Among 13 crystals that contain aluminium, the aim is a maximum zone-centre phonon frequency without LO shift of 429 cm⁻¹ within 10 cm⁻¹. Candidates are calculated one after another with PBEsol in VASP.

Known values of bulk modulus, from earlier calculations, are collected in the table below for all candidates.

```json
[
  {"candidate": "Al4Sb3As (I-42m)", "bulk modulus (GPa)": 57.7},
  {"candidate": "AlGa3P4 (P-4m2)", "bulk modulus (GPa)": 85.3},
  {"candidate": "Al2GaInSb4 (Pmm2)", "bulk modulus (GPa)": 50.5},
  {"candidate": "Mg2AlAgTe4 (I-42m)", "bulk modulus (GPa)": 42.2},
  {"candidate": "AlGa2In2Sb5 (R3m)", "bulk modulus (GPa)": 47.5},
  {"candidate": "HfAl (P4/mmm)", "bulk modulus (GPa)": 118.3},
  {"candidate": "TaAlC2 (P6_3mc)", "bulk modulus (GPa)": 165.4},
  {"candidate": "AlAgSe2 (R-3m)", "bulk modulus (GPa)": 61.7},
  {"candidate": "AlFeO3 (R32)", "bulk modulus (GPa)": 213.0},
  {"candidate": "AlIn4As2P3 (R3m)", "bulk modulus (GPa)": 65.0},
  {"candidate": "Al2InP2N (I-4m2)", "bulk modulus (GPa)": 97.8},
  {"candidate": "Al4P3N (Amm2)", "bulk modulus (GPa)": 97.6},
  {"candidate": "BaAlGe (P-6m2)", "bulk modulus (GPa)": 47.5}
]
```

Guiding the choice is a trend seen in earlier results for crystals that contain aluminium: a higher bulk modulus mostly goes with a higher maximum zone-centre phonon frequency without LO shift.

For Al2InP2N, the first candidate, the result is 484 cm⁻¹. For AlGa3P4, chosen for its lower bulk modulus of 85.3 GPa after a result that was too high, the calculation gives 451 cm⁻¹. From a linear estimate through the last two results, the target lies near a bulk modulus of 77.0 GPa. The closest remaining candidate is AlIn4As2P3, at 65.0 GPa, which gives 424 cm⁻¹. The target of 429 cm⁻¹ is met within the tolerance by this crystal, and no further candidates are needed.